The task is to find which of 11 crystals that contain copper has a mean nearest-neighbour distance of 2.62 Å, within 0.03 Å. The mean nearest-neighbour distance is calculated with HSE06 in the unnamed plane-wave code, one candidate at a time.

For every candidate the mean atomic mass is already known, and the table below lists it.

| candidate | mean atomic mass (u) |
|---|---|
| Cu3AsSe3S (R3m) | 66.82 |
| ScCuSe2 (I-42d) | 66.61 |
| CuPdO2 (R-3m) | 50.49 |
| NiCu2Pd3Sn2 (Pmmm) | 92.81 |
| Zr3Al3Cu2Rh (P-62m) | 64.96 |
| Al6Cu3PtRu2 (P4/mmm) | 62.48 |
| Ti3Co2Cu (P4/mmm) | 54.17 |
| InCuSeS (Pmm2) | 72.35 |
| Cu2ZnSnSe4 (I-42m) | 78.38 |
| MnCuO2 (I4_122) | 37.62 |
| Al3CuP2S2 (P-4m2) | 33.82 |

Earlier results for crystals that contain copper show that those with a higher mean atomic mass mostly have a larger mean nearest-neighbour distance. This guides the choice of the next candidate. The first candidate is CuPdO2, whose mean nearest-neighbour distance comes out as 1.95 Å. This is too low, so the next candidate should have a higher mean atomic mass: NiCu2Pd3Sn2, with a mean atomic mass of 92.81 u. It gives 2.70 Å. A straight line through the last two results puts the target at a mean atomic mass of about 88.30 u. Of the remaining candidates, Cu2ZnSnSe4 comes nearest, at 78.38 u, and it gives 2.46 Å. The search therefore finishes without finding the crystal it was meant to find. From the values obtained and the rule behind the choice of candidates, one expects that crystal to have a mean atomic mass in the range from 78.38 u to 92.81 u. The candidates still untried all lie outside this range. The closest value seen so far is 2.70 Å, obtained for NiCu2Pd3Sn2.